Searching over share of Si replaced by Sn for a target shear modulus in SiGe (zinc blende)

Here we search for one setting. What share of Si replaced by Sn brings the shear modulus of SiGe (zinc blende) to 64.9 GPa? We accept any result within 1.0 GPa. The runs use VASP with r2SCAN. Keep in mind that we cannot pick any setting we like. Runs exist for 0, 25, 50, 75 and 100 % and nothing else.

The first run is at 50 %. It gives 47.1 GPa. The result lies below the target. One run gives no direction, so we test 75 %. That gives 40.6 GPa. Wrong direction. The next run is on the other side, at 0 %. There the value is 64.4 GPa. That meets the tolerance. No further runs are needed.

All runs are collected in the following table. They appear in the order in which they were done.

| share replaced (%) | shear modulus (GPa) |
|---|---|
| 50 | 47.1 |
| 75 | 40.6 |
| 0 | 64.4 |